A survey of crystals that contain cadmium in pursuit of a target Young's modulus

Which of 15 crystals that contain cadmium has a Young's modulus of 203.55 GPa, within 4.00 GPa? The Young's modulus is calculated with PET-OMat-S in UPET, one candidate at a time. For each candidate, the mean nearest-neighbour distance is already known from previous calculations:

```
candidate	structure	mean nearest-neighbour distance (Å)
CdP2O6	P-31m	1.79
Cd5TeSe4	I-4m2	2.71
Cd2GeSnAs4	P1	2.55
ZnCd3N	Pm-3m	2.51
CdCoF4	Cmmm	2.09
Mg2ZnCdTe4	P3m1	2.78
MnCd3Te4	P-43m	2.79
Cd3Te2Se	Imm2	2.75
CdCu2Pb	Heusler	2.89
ZrCdSeO2	P4/mmm	2.36
CdCo2O3	I-4m2	2.04
Zn3Cd3TeSe3S2	P31m	2.49
ZnCdHgTe3	Cc	2.75
Cd2Pt10AsP	I4/mmm	2.57
Cd3HgTe2Se2	P3m1	2.75
```

Previous results for crystals that contain cadmium reveal that the mean nearest-neighbour distance and the Young's modulus tend to move in opposite directions, those with a larger mean nearest-neighbour distance mostly having a lower Young's modulus. This helps to narrow the search.

The search starts with ZrCdSeO2, which gives 113.20 GPa. Since the value is too low, the next candidate should have a smaller mean nearest-neighbour distance. CdCo2O3, with 2.04 Å, gives 72.97 GPa. The outcome for CdCo2O3 runs against the rule of thumb and takes the value away from the target. Other factors besides the mean nearest-neighbour distance must play a part, and the search continues. With the value below the target, CdP2O6 is chosen for its smaller mean nearest-neighbour distance of 1.79 Å. Its result is 201.47 GPa. That matches the target of 203.55 GPa, so this crystal is the one being looked for.